Target: an in-plane stress of 4.9 GPa ± 1.0 GPa for Ta3NbV2N6 (P321). The setting varied is biaxial strain in the (0001) plane, and each run is a PBEsol calculation in Quantum ESPRESSO. The available settings are limited to -1.6, -0.8, +0.8 and +1.6 %.

A first calculation at -1.6 % returns -11.5 GPa.

The value so far is too low. Since more stretching needs more tensile stress, the next run used +0.8 %, which gave 5.4 GPa. That lies close enough to 4.9 GPa, and the search stops after two runs.